At which biaxial strain in the (001) plane does Al3GaSbAs2P (Amm2) have a volume per atom of 24.714 Å³, within 0.040 Å³? This is determined with PBE calculations in VASP. The available settings are limited to 0, +1.2, +2.4 and +3.6 %. No other values can be run.

At +3.6 %, the result is 25.257 Å³.

Stretching a crystal usually gives it more volume. As the value is too high, +2.4 % is the next setting to try. It gives 24.980 Å³.

A linear estimate from the last two runs puts the target at about +1.2 %. The run at +1.2 %, the closest setting, gives 24.689 Å³.

That meets the target within the tolerance. The search stops here after three runs.